For AlAgS2 (P3m1), the question is at which thickness of a film with (11-20) faces the minimum direct gap reaches 1.542 eV, within 0.010 eV. Calculations with PBEsol in VASP answer it one run at a time. The calculations can only be carried out at a fixed set of settings, namely 5.2, 8.7, 12.2 and 15.7 Å.

The first run, at 12.2 Å, gives 1.501 eV. The value is below the target, but from one run we cannot yet tell which way the setting should change. A second run at 8.7 Å gives 1.434 eV. The wrong direction, as it turned out. A run at 15.7 Å, on the other side, yields 1.537 eV. This is close enough to the target of 1.542 eV, so the search stops after three runs.